### Screening of crystals of space group I-4 for a target longitudinal speed of sound

Question: which of 10 crystals of space group I-4 has a longitudinal speed of sound of 4.87 km/s, within 0.06 km/s? The longitudinal speed of sound is calculated with PET-OMAD-S in UPET, one candidate at a time. For each candidate, the mean nearest-neighbour distance from earlier calculations is as follows.

| candidate | mean nearest-neighbour distance (Å) |
|---|---|
| SnSiO4 | 1.6859 |
| GaInCdTe4 | 2.6909 |
| Ca2WMoO8 | 1.8948 |
| AlGaCu2Se4 | 2.3951 |
| Zn2SiSnBi4 | 2.7177 |
| LiIn2AgTe4 | 2.7430 |
| Zn2SiSnSb4 | 2.6311 |
| LiIn2CuS4 | 2.3468 |
| Al2CdTe4 | 2.6599 |
| TiZnCdSe4 | 2.4396 |

The selection uses a trend seen in earlier results for crystals of space group I-4: a larger mean nearest-neighbour distance mostly comes with a lower longitudinal speed of sound. First, AlGaCu2Se4 is calculated, giving 4.47 km/s. Below target, so the next choice is LiIn2CuS4, with a smaller mean nearest-neighbour distance of 2.3468 Å. It yields 4.40 km/s. Contrary to the rule, LiIn2CuS4 lies further from the target than the previous candidate, so the mean nearest-neighbour distance does not determine the result alone. Since the result falls short of the target, the search turns to Ca2WMoO8, whose mean nearest-neighbour distance is smaller, at 1.8948 Å. Its result is 4.88 km/s. This crystal satisfies the tolerance for the target value 4.87 km/s, which ends the search after three runs.